I want to find which of the 10 films with (11-20) faces reaches an electron affinity of 3.83 eV, within 0.04 eV. To answer this I calculate one candidate at a time with r2SCAN+rVV10 in VASP. All structures used here had already been relaxed with PBE. The table below lists the band gap of each candidate from earlier calculations.

```
candidate           crystal structure             film  band gap (eV)
Mg2BeCd2Te5(11-20)                R3m            4.5 Å            2.9
Bi(11-20)                        R-3m            6.9 Å            0.3
MgZnTe2(11-20)                   P3m1            8.9 Å            2.7
GeSnTeSe(11-20)                   R3m           19.1 Å            0.6
Pb2SeS(11-20)                    R-3m            8.6 Å            1.5
TiSi3C4(11-20)                   P3m1            7.8 Å            1.0
GaInSb2(11-20)                   P3m1            9.1 Å            1.1
Ga5Sb3As2(11-20)                  R3m            8.5 Å            0.9
SnPbSeS(11-20)                    R3m            4.3 Å            1.6
Ge3Sn(11-20)                      R3m  6.4 Å, H-capped            1.2
```

Earlier results for films with (11-20) faces show that those with a larger band gap mostly have a smaller electron affinity. This relation guides the choice among the candidates.

I began with GeSnTeSe(11-20). Its electron affinity comes out as 4.17 eV. Since the result is above the target, I picked a crystal with a larger band gap: Pb2SeS(11-20), at 1.5 eV. It gives 3.40 eV. A straight line through the last two points gives a target band gap of roughly 1.0 eV. Among those left, TiSi3C4(11-20) is closest at 1.0 eV, and its result is 3.89 eV. Linear estimate from the last two results: a band gap of about 1.1 eV. Nearest remaining candidate: GaInSb2(11-20), with 1.1 eV. Result: 3.88 eV. Above the target, so next comes Ge3Sn(11-20), whose band gap is larger at 1.2 eV. It gives 3.65 eV. Search status: ended without a candidate. The guiding rule, applied to the results so far, places the wanted band gap between 1.1 eV and 1.2 eV. None of the candidates I have not yet tried lies in that window. For reference, the closest value I obtained was 3.88 eV, for GaInSb2(11-20).